### Biaxial strain in the (001) plane as a control on the birefringence of AlP (zinc blende)

We ask at which biaxial strain in the (001) plane the birefringence of AlP (zinc blende) reaches 0.0011, within 0.0020, and answer with PBE calculations in ABINIT. Runs are available at 0, +0.75, +1.5 and +2.25 % and at no other setting, so the answer must be one of these.

Our first setting is +1.5 %. It gives -0.0280. Too low. With only one run we lack a direction, so we calculate at +2.25 % and find -0.0402. We fit a straight line to the last two runs and read off about −0.29 %. The run at 0 %, nearest to that, gives 0.0000. This result meets the target within the tolerance, and the search ends.